**Matching a wanted density within crystals that contain selenium**

The task is to find a density of 5.250 g/cm³, within 0.080 g/cm³, among 10 crystals that contain selenium. Candidates are calculated one at a time using RPBE+D3 in VASP. The mean atomic masses of the candidates, known in advance, are:

| candidate | structure | mean atomic mass (u) |
|---|---|---|
| AlGaIn2Se6 | P-6m2 | 80 |
| GaInCu2Se4 | I-4 | 78 |
| In2TeSe | R3m | 109 |
| CdSe | wurtzite | 96 |
| Bi2SeS2 | P2/m | 112 |
| Ga2TeSe | R3m | 87 |
| ZnSe | zinc blende | 72 |
| BiSbTe2Se | R3m | 133 |
| Mg2Zn4Te3Se3 | P3m1 | 77 |
| MgZn2CdSe4 | Pm | 73 |

For crystals that contain selenium, earlier results link a higher mean atomic mass to a higher density in most cases. Candidates are picked with this in mind. The calculation for Bi2SeS2, the first candidate, yields a density of 6.719 g/cm³. This is too high, so the next candidate has a lower mean atomic mass: ZnSe, with 72 u. It gives 5.223 g/cm³. The result is close enough to 5.250 g/cm³, and this crystal completes the search.